**SrHfTi2O6 (R32): finding the pressure that gives a wanted volume per atom**

At what pressure does the volume per atom of SrHfTi2O6 (R32) reach 11.46 Å³, within 0.02 Å³? Calculations with PBE in the unnamed code were used to find out. Calculations are available only at the following settings: 0, 1.5, 3 and 6 GPa.

The first run, at 1.5 GPa, gives 11.81 Å³.

The value so far is too high. Since pressure lowers the volume per atom, the next setting to try is 6 GPa, which gives 11.47 Å³. This is within the tolerance of the target, so the search stops here after two runs.